**Tuning the volume per atom of LaN (rock salt) through the pressure**

Our task concerns LaN (rock salt). We look for the pressure at which its volume per atom is 17.28 Å³, within 0.05 Å³. The calculations use LDA and run in CP2K. Only the following settings can be chosen for a run: 0, 3, 6 and 9 GPa.

Our starting point is 0 GPa. There the calculation gives 17.99 Å³. The current value is too high. Here the physics helps, since pressure lowers the volume per atom. The next setting is therefore 3 GPa. It gives 17.63 Å³.

Let us use a straight line through the last two results. It suggests about 5.9 GPa. The closest setting we can run is 6 GPa. The result there is 17.25 Å³. This result is within the tolerance. No more runs are needed.